Using the chgnet package and CHGNet 0.3.0, we search for the pressure at which LiAgSn2 (P-3m1) reaches a density of 6.039 g/cm³ within 0.040 g/cm³. Calculations are available only at the following settings: 0, 0.5, 1 and 2 GPa.

The first run, at 0 GPa, gives 5.917 g/cm³. So far the result is too low. We know that pressure raises the density. Following that, the next run uses 1 GPa and yields 6.348 g/cm³. Next, a straight line through the two latest points suggests about 0.28 GPa. The nearest available choice, 0.5 GPa, yields 6.066 g/cm³. We have reached the target of 6.039 g/cm³ within the tolerance, so we stop.